Search over 13 crystals of space group I4_1/amd for a band gap of 1.9 eV, within 0.1 eV. One PBEsol calculation per candidate, run in the unnamed plane-wave code.

The table lists the mean nearest-neighbour distance of each candidate, taken from earlier calculations.

| candidate | mean nearest-neighbour distance (Å) |
|---|---|
| Cu2PbO2 | 1.95 |
| ThGa2 | 2.69 |
| LiInO2 | 2.17 |
| RuO2 | 1.96 |
| LaVO4 | 1.84 |
| TiO2 | 1.93 |
| YVO4 | 1.80 |
| HfSiO4 | 1.71 |
| ScVO4 | 1.77 |
| TiB | 2.09 |
| ThO2 | 2.29 |
| HfCuN2 | 2.12 |
| Si | 2.49 |

Among crystals of space group I4_1/amd, a larger mean nearest-neighbour distance has mostly gone with a smaller band gap in earlier results. The search uses this to pick candidates.

First candidate: Si, band gap 0.0 eV. Below target. Next is LiInO2, with a smaller mean nearest-neighbour distance of 2.17 Å: 1.9 eV. This crystal is the one that was looked for, and the search ends.